This search asks which biaxial strain in the (0001) plane gives CaMgC2O6 (R-3) a mean nearest-neighbour distance of 1.466 Å, to within 0.001 Å. Each step is a PET-OMAD-S calculation in UPET 0.3.1. Only the settings -3.6, -2.4, -1.2 and 0 % are available for calculation.

A first calculation at 0 % yields 1.478 Å.

The value so far is too high. Since stretching a crystal usually moves its atoms apart, the next run moves to −2.4 %, which gives 1.470 Å.

A linear estimate from the last two results points to about −3.6 %. We run the closest setting, −3.6 %, and get 1.466 Å.

That meets the target of 1.466 Å within the tolerance, so no further runs are needed.

The following table collects each calculation from the text, in the sequence in which it ran.

| strain (%) | mean nearest-neighbour distance (Å) |
|---|---|
| 0 | 1.478 |
| −2.4 | 1.470 |
| −3.6 | 1.466 |